Among 14 crystals that contain tin, we seek one whose formation energy is −0.562 eV/atom, within 0.040 eV/atom. Calculations with PBE+D3(BJ) in VASP check the candidates one at a time.

Earlier calculations supply one number per candidate: its volume per atom. The table gives these numbers.

```
candidate           volume per atom (Å³)
Sn4Se3S5 (Pm)                     23.792
BaSnSeO2 (P4/mmm)                 19.581
CdSnS2 (Cm)                       22.032
Zr2HfSnTe8 (P2/m)                 29.833
Hf2SnS6 (C2/m)                    22.097
Pt2SnS6 (P-31m)                   20.186
VSnS4 (P3m1)                      19.842
Pd2SnTe4Se2 (P3m1)                24.080
GeSnTe2S2 (Pm)                    25.217
SnS2 (P6_3mc)                     22.572
Sn2Se3S (Cm)                      24.843
Sn3Se4S2 (C2/m)                   24.610
ZrSnSe2S2 (Cm)                    23.884
SnTeS (P-6m2)                     25.260
```

The choice follows a trend seen in earlier results for crystals that contain tin. In these crystals, the formation energy mostly rises with the volume per atom. A larger volume per atom usually means a higher formation energy.

Hf2SnS6 comes first. It gives −1.271 eV/atom. The result is below the target. We turn to a crystal with a larger volume per atom: SnTeS, at 25.260 Å³. Its result is −0.102 eV/atom. A straight line through the last two results puts the target at a volume per atom of about 24.015 Å³. Of the crystals left, Pd2SnTe4Se2 comes closest, at 24.080 Å³. It gives −0.252 eV/atom. To bring the value down, we need a smaller volume per atom. SnS2 has 22.572 Å³ and gives −0.529 eV/atom. The result is within the tolerance of the target value. This crystal is the answer.